**A search of crystals that contain tin for a given volume per atom**

The question to be answered is which of 12 crystals that contain tin has a volume per atom of 23.8 Å³, within 0.8 Å³. The volume per atom is calculated for one candidate at a time with PBE in VASP. Below, each candidate is listed together with its known mean atomic mass.

```
candidate	structure	mean atomic mass (u)
In2Sn	antifluorite	116.1
CaSn3Se4	Pm-3m	89.0
Mg6ZnSn	P4/mmm	41.2
ZnAg2SnS4	I-42m	66.0
SiGeSn2	P-4m2	84.5
Tb2Ni6PtSn4	R-3m	103.1
Zr2SnPbO6	P4/mmm	60.4
MgCdSn4O6	P3m1	59.0
Si2GeSnSe8	P3	73.3
ZrHf2SnO8	Pmm2	57.9
Mn3SnN	R-3m	59.5
Ca2SnO4	Pbam	37.6
```

Among crystals that contain tin, a higher mean atomic mass has mostly been found to go with a larger volume per atom. The choice of candidates is guided accordingly.

For Mn3SnN, taken first, the volume per atom comes out as 12.7 Å³.

The value lies below the target. A candidate with a higher mean atomic mass is therefore needed, and CaSn3Se4, with 89.0 u, is calculated, giving 27.5 Å³.

A straight-line estimate gives a mean atomic mass of approximately 81.6 u for the target. Of the candidates left, SiGeSn2 lies nearest, at 84.5 u, and a value of 28.9 Å³ is found.

For SiGeSn2, the value departs from the target instead of approaching it, which shows that the mean atomic mass is not the only factor. The search goes on. Since the result exceeds the target, the next candidate should have a lower mean atomic mass. Si2GeSnSe8 is chosen (73.3 u), and 38.5 Å³ is obtained.

The rule of thumb is not followed by Si2GeSnSe8, whose result lies further from the target. Factors other than the mean atomic mass must therefore play a part, and the search is continued. As the result is too high, Zr2SnPbO6 is taken next, its mean atomic mass of 60.4 u being lower. The calculation gives 14.6 Å³.

A straight line through the last two results puts the target at a mean atomic mass of about 65.4 u. Of the remaining candidates, ZnAg2SnS4 comes nearest (66.0 u), and it gives 23.5 Å³.

The search is concluded here, as this crystal gives the required value.